### Setting the biaxial strain in the (110) plane to get the target minimum direct gap for Ba2ZrHfO6 (P4/mmm)

I wanted to find the biaxial strain in the (110) plane at which Ba2ZrHfO6 (P4/mmm) has a minimum direct gap of 3.351 eV (tolerance 0.008 eV), so I ran CP2K with PBEsol at several settings. Runs are possible only at -2.4, -1.6, -0.8 and 0 %.

At 0 %, the first result was 3.444 eV. The value from my first run was too high, and that run had used the last setting available in that direction. That left one side only, so I tried −1.6 % and got 3.353 eV. Close enough to the target, so I stopped here.